The question here is at which biaxial strain in the (001) plane the in-plane stress of Fe2PO5 (I4_1/amd) reaches −4.7 GPa, within 0.5 GPa. We answer it with MACE-MPA-0 calculations in MACE. Only a fixed set of settings is available for runs, namely -2, -1, +1 and +2 %.

The first result, at +1 %, is 2.2 GPa. Given that more stretching needs more tensile stress, and with the last value too high, the search moves on to −1 %. That run gives −2.3 GPa. A linear estimate from the last two runs gives about −2.1 %. The nearest setting we can use is −2 %, and it gives −4.9 GPa. The target of −4.7 GPa is met within the tolerance, and the search ends here.